### Finding the biaxial strain in the (001) plane at which Co7Pt (Fm-3m) reaches a target volume per atom

The task is to find the biaxial strain in the (001) plane at which Co7Pt (Fm-3m) has a volume per atom of 11.398 Å³, to within 0.020 Å³. Calculations with PBEsol, performed in GPAW 26.7.0, provide the answer. Each run must use one of the following settings: 0, +1, +2 and +3 %.

The run at +1 % serves as a starting point and gives 11.283 Å³. Because the current value is too low and stretching a crystal usually gives it more volume, the setting is moved accordingly. The run at +3 % gives 11.448 Å³.

A straight line through the last two runs reaches the target at about +2.4 %. The nearest available setting is +2 %, which gives 11.369 Å³. Although the target of 11.398 Å³ lies between the results for +2 % and +3 %, which are adjacent among the available settings, neither is close enough. Setting +2 % comes closest, with 11.369 Å³. Interpolating linearly, the target would be reached at about +2.4 %.